The question is which of 9 crystals that contain lithium has a Fermi velocity of 9.9 ×10⁵ m/s, within 0.1 ×10⁵ m/s. The Fermi velocity is calculated with WC+SOC in Elk 10.4.9, one candidate at a time. The input structures had been relaxed with PBEsol.

The mean atomic mass is already known for each candidate. It is listed below.

| candidate | structure | mean atomic mass (u) |
|---|---|---|
| LiAlPtSn | F-43m | 86.93 |
| Li2AgBi | Heusler | 82.68 |
| LiZn | CsCl type | 36.16 |
| LiInPtSn | F-43m | 108.89 |
| Li2AgGe | Heusler | 48.59 |
| Li2AgSn | Heusler | 60.12 |
| LiMgPtSn | F-43m | 86.26 |
| LiCdPtSn | F-43m | 108.28 |
| Li2InAg | Heusler | 59.14 |

Candidates are chosen with one trend in mind. In earlier results for crystals that contain lithium, those with a higher mean atomic mass mostly show a lower Fermi velocity.

The first crystal tried is LiMgPtSn, with a Fermi velocity of 9.3 ×10⁵ m/s.

The result is below the target. The next candidate should have a lower mean atomic mass. That is Li2AgBi, at 82.68 u, which gives 7.5 ×10⁵ m/s.

Li2AgBi did not follow the tendency. Its result is further from the target. The mean atomic mass is not the whole story, and the search goes on. Since the value is below the target, the next choice is LiZn, whose mean atomic mass is lower at 36.16 u. The result is 10.6 ×10⁵ m/s.

The last two results, joined by a straight line, suggest a mean atomic mass of about 46.66 u. Li2AgGe is nearest among those left, at 48.59 u. It gives 9.9 ×10⁵ m/s.

This matches the target of 9.9 ×10⁵ m/s within the tolerance. The search ends with this crystal.